Among 10 crystals that contain germanium, the search looks for one with a density of 5.2 g/cm³ (within 0.3 g/cm³). Each candidate is calculated separately with PBE in CP2K 2026.2.

The search uses the mean atomic mass of each candidate, already known and given in this table.

<table>
<tr><th>candidate</th><th>structure</th><th>mean atomic mass (u)</th></tr>
<tr><td>PtGe</td><td>I-4m2</td><td>133.86</td></tr>
<tr><td>PdPtGe2</td><td>P4mm</td><td>111.69</td></tr>
<tr><td>Ge3Sn5</td><td>P-43m</td><td>101.43</td></tr>
<tr><td>SiGe3Sn2</td><td>Cmc2_1</td><td>80.57</td></tr>
<tr><td>Ti2TaNiPd2Ge3</td><td>Amm2</td><td>85.12</td></tr>
<tr><td>TiCoGe2</td><td>Pmn2_1</td><td>63.02</td></tr>
<tr><td>NiRuSiGe</td><td>P2_1</td><td>65.12</td></tr>
<tr><td>SiGe5</td><td>P-3m1</td><td>65.21</td></tr>
<tr><td>GeSb</td><td>NiAs type</td><td>97.19</td></tr>
<tr><td>AuIrGe2</td><td>Pmn2_1</td><td>133.61</td></tr>
</table>

Within crystals that contain germanium, previous results show a link between the two properties: a higher mean atomic mass mostly means a higher density. The next candidate is chosen with this in mind.

The search begins with AuIrGe2, which gives 12.8 g/cm³.

To bring the result down, the search picks a crystal with a lower mean atomic mass: SiGe5 (65.21 u). It gives 4.6 g/cm³.

Too low, so the next choice is SiGe3Sn2, whose mean atomic mass is higher (80.57 u). The result is 4.9 g/cm³.

It matches the target of 5.2 g/cm³, so the search ends here.